**Adjustment of the band gap of Ca3MgF8 (Cmmm) by variation of the biaxial strain in the (010) plane**

Sought is the biaxial strain in the (010) plane at which Ca3MgF8 (Cmmm) has a band gap of 6.614 eV (within 0.005 eV). Calculations with PBE in GPAW are used for this. No settings other than -3, -2, -1 and 0 % are accessible for the runs.

At -2 %, a value of 6.597 eV is found in the first run. Too low a value is found, but one run does not show the direction. A second run at 0 % gives 6.508 eV. Since the last step was in the wrong direction, the next run is made at -3 %, where 6.617 eV is found. The target of 6.614 eV is reached within the tolerance. No further settings were tried.

For reference, all runs are collected below in the order in which they were made.

| strain (%) | band gap (eV) |
|---|---|
| -2 | 6.597 |
| 0 | 6.508 |
| -3 | 6.617 |